The question is at which strain along [110] under uniaxial stress the minimum direct gap of GaAs (zinc blende) reaches 0.98 eV, within 0.01 eV. I answered it with mBJ calculations in VASP. The crystal structures were relaxed beforehand with PBE, not with the method used for these values. Only the following settings are available for the runs: 0, +1, +2 and +3 %.

A first calculation at +1 % comes out at 1.06 eV. Too high, but a single run doesn't show the trend. A second run at 0 % gives 1.14 eV. Drawing a straight line through the last two points puts the target near +2.0 %. The closest setting I can use is +2 %, and it gives 0.98 eV. That is within the tolerance, so the search stops here.

The table below lists every run from above in the order it was carried out.

| strain (%) | minimum direct gap (eV) |
|---|---|
| 1 | 1.06 |
| 0 | 1.14 |
| 2 | 0.98 |